**Finding the biaxial strain in the (110) plane at which Ge3Pb (P-4m2) reaches a target in-plane stress**

The in-plane stress of Ge3Pb (P-4m2) is to be brought to −0.76 GPa, within 0.10 GPa, by choosing the biaxial strain in the (110) plane. The calculations use GPAW 26.7.0 with r2SCAN. Calculations can be done at -1, -0.5, +0.5 and +1 % and at no other setting.

The first value, obtained at −0.5 %, is −0.45 GPa.

It is known that more stretching needs more tensile stress. With the current value too high, the search continues at −1 %, which yields −0.94 GPa.

The results for the adjacent settings −1 % and −0.5 % enclose −0.76 GPa, yet each lies outside the tolerance. The closest result belongs to −1 % and amounts to −0.94 GPa. Joining the two results by a straight line gives an estimate of about −0.82 % for the target.